At which biaxial strain in the (010) plane does the mean nearest-neighbour distance of Si3Ge3SnC (Cm) come to 2.2029 Å, within 0.0010 Å? We answer this with calculations using PBEsol in GPAW 26.7.0. We restrict the calculations to the settings -1.5, -0.75, 0, +0.75 and +1.5 %, since the setup admits no others.

At -0.75 %, the first calculation yields 2.1908 Å. The current value is too low. Since stretching a crystal usually moves its atoms apart, the search moves to 0 %, which gives 2.1964 Å. A straight line through the two latest runs points to about +0.87 %. The closest available setting, +0.75 %, returns 2.2024 Å. This lies within the tolerance, and the search ends after three runs.